### Sr2Sb2S3O2 (C2/m): matching a target in-plane stress by adjusting the biaxial strain in the (001) plane

For Sr2Sb2S3O2 (C2/m), we look for the biaxial strain in the (001) plane at which the in-plane stress comes to −2.091 GPa within 0.300 GPa. All runs use PBEsol and are done in VASP 6.6.1. Runs can be done at -2.4, -1.2, +1.2 and +2.4 %, but not at any setting in between or beyond.

At −2.4 %, the first result is −2.987 GPa.

Physics helps here: more stretching needs more tensile stress. As the current value is too low, we move to +1.2 %. The result is 1.285 GPa.

A linear estimate from the last two runs points to about −1.6 %. We use −1.2 %, the nearest setting we can run, and obtain −1.428 GPa.

The target of −2.091 GPa sits between the results of two neighbouring settings, −2.4 % and −1.2 %, but neither result is close enough. −1.2 % is the nearer of the two, with −1.428 GPa. Joining the two results with a straight line gives an estimate of about −1.7 %.

The following table gathers the runs above, listed in the sequence in which they were performed.

```
strain (%)  in-plane stress (GPa)
−2.4                       −2.987
1.2                         1.285
−1.2                       −1.428
```